The biaxial strain in the (0001) plane that brings the density of KNbO3 (R3m) to 4.677 g/cm³ ± 0.010 g/cm³ is sought, using PBEsol in the unnamed code. The answer must come from runs at -2, -1, 0, +1 and +2 %, since these are the only settings that can be computed.

The search begins at 0 %, with a result of 4.654 g/cm³. Stretching a crystal usually lowers its density. As the value is too low, -2 % is the next setting to try. It gives 4.781 g/cm³.

The runs at -2 % and 0 % bracket the target. At -1 %, between them, the result is 4.718 g/cm³. Look at -1 % and 0 %. No other setting lies between them. The target of 4.677 g/cm³ falls between their results. But both results miss the tolerance. So the search ends with 0 % as the closest, at 4.654 g/cm³. Drawing a straight line between the two results gives about -0.4 %.